### Setting the strain normal to the plane of Na3BrCl2 (P-6m2) by varying the biaxial strain in the (0001) plane

To find out at which biaxial strain in the (0001) plane the strain normal to the plane of Na3BrCl2 (P-6m2) equals 1.349 % to within 0.100 %, a series of PW91 calculations was run in SIESTA 5.4.2. Only the settings -3, -1.5, +1.5 and +3 % were available for the runs.

At +3 %, the first calculation gives -1.260 %. Physics gives a clear hint here: a crystal that is stretched in a plane usually gets thinner across it. With the value too low, the next setting to try was +1.5 %, and it produced -0.637 %. According to a straight line through the last two points, the target lies at about -3.3 %. The nearest setting that can be used is -3 %, which gives 1.393 %. Since this result lies within the tolerance, the search was complete after three runs.

To give a complete picture, the runs are set out below in the same order in which they were made.

```json
[
  {"strain (%)": 3, "normal strain (%)": -1.260},
  {"strain (%)": 1.5, "normal strain (%)": -0.637},
  {"strain (%)": -3, "normal strain (%)": 1.393}
]
```